**The surface energy of films that contain strontium: locating a chosen value**

Here 13 films that contain strontium are searched for a surface energy of 0.99 J/m², within 0.03 J/m², with one candidate at a time calculated by PBE in the unnamed code.

The mean nearest-neighbour distance of each candidate is known from earlier calculations and is listed below.

```
candidate        crystal structure    film  mean nearest-neighbour distance (Å)
Sr4PdPb(100)                Pmn2_1   5.3 Å                                3.081
SrCaTi2O6(100)               I-42m  10.9 Å                                1.987
SrCu2O3(100)                  Pmmn   6.0 Å                                2.020
Sr2ZrTiO6(100)                I4/m   8.5 Å                                2.059
Sr2ZrHfO6(100)                I4/m   8.7 Å                                2.127
SrTiO3(100)                 I4/mcm  11.1 Å                                1.999
SrF2(311)                 fluorite  10.6 Å                                2.387
SrAg2Hg(001)                  Cmcm  15.1 Å                                2.963
SrEuO2(110)                 P4/mmm   5.1 Å                                2.389
Sr2NiMoO6(100)                I4/m   8.4 Å                                1.990
Sr2Cu6P5(101)               I4/mmm   8.1 Å                                2.438
BaSrPt2Sb6(110)               Amm2   5.3 Å                                2.800
Sr2ZrSnO6(100)              P4/mbm  11.6 Å                                2.134
```

The choice is guided by earlier results for films that contain strontium: in these, a larger mean nearest-neighbour distance mostly comes with a lower surface energy.

The search starts with SrF2(311), which gives 0.80 J/m².

Next, because the value is too low, comes Sr2ZrHfO6(100), whose mean nearest-neighbour distance of 2.127 Å is smaller. Its result is 1.11 J/m².

Linear estimation from the last two results suggests a mean nearest-neighbour distance of about 2.228 Å. Nearest among those left is Sr2ZrSnO6(100), with 2.134 Å, which gives 1.01 J/m².

This ends the search: Sr2ZrSnO6(100) gives 1.01 J/m², after three runs.